**Finding the strain along [1-100] under uniaxial stress that gives Re (hcp) a chosen uniaxial stress**

This section looks for the strain along [1-100] under uniaxial stress at which the uniaxial stress of Re (hcp) comes to 6.8 GPa (to within 0.7 GPa). The calculations use PBE in CP2K. A run may be requested at -1.6, -0.8, +0.8 and +1.6 %, but not at any other setting.

The first run, at -0.8 %, gives -3.8 GPa. The value so far is too low. Since more stretching needs more tensile stress, the next setting to try is +0.8 %, which gives 3.6 GPa. The last two points, joined by a straight line, reach the target at about +1.49 %. The closest available setting, +1.6 %, gives 6.9 GPa. The result falls within the tolerance, so no further runs are needed. In all, three runs were made.